The aim was to find the strain along [100] under uniaxial stress for which CoAg3 (Pmm2) has a density of states near the Fermi level of 0.949 states/eV per atom, to a tolerance of 0.004 states/eV per atom. Calculations were carried out with PBEsol in VASP 6.6.1. Runs are available at -3, -1.5, 0, +1.5 and +3 % and at no other settings.

An initial calculation at 0 % returned 0.987 states/eV per atom. With the value too high and only one run available, the direction was uncertain, so a second calculation was carried out at +1.5 %. It gave 1.016 states/eV per atom.

From a linear estimate through the last two runs, the target should be reached at roughly −2.0 %. At −1.5 %, the closest accessible setting, the value was 0.962 states/eV per atom. As the shift was in the right sense but too small, the search continued to −3 %, where the value was 0.942 states/eV per atom. No setting met the tolerance. The target of 0.949 states/eV per atom lies between the results for −3 % and −1.5 %, which are neighbouring settings, but neither result is close enough. The nearer of the two is −3 %, with 0.942 states/eV per atom, and linear interpolation between them places the target at about −2.5 %.